Finding a crystal with a given volume per atom among crystals of space group P-43m that contain bismuth

There are 9 crystals of space group P-43m that contain bismuth to choose from. The aim is a volume per atom of 24.719 Å³, within 0.500 Å³. Candidates are calculated one after the other with PET-OMat-S in UPET. Each candidate is listed with its mean atomic mass, which is known beforehand.

```
candidate	mean atomic mass (u)
GaIn3Bi4	156
Zr4Co4Bi3Sb	112
BeBi3PS4	88
Zr4Co4BiSb3	98
Mg3Cu3Bi4	110
YSc3Pt4Bi4	153
Y3ScPt4Bi4	161
Cu3BiS4	66
Si3Bi4	131
```

Earlier results suggest a rule that holds for crystals of space group P-43m that contain bismuth. Where the mean atomic mass is higher, the volume per atom is mostly larger as well. We follow this rule in choosing candidates.

1. A first calculation, for Cu3BiS4, gives a volume per atom of 20.617 Å³.
2. Too low. We move to a higher mean atomic mass and select BeBi3PS4, with 88 u. There the value is 24.880 Å³.

The search is complete after two runs. This is the crystal sought.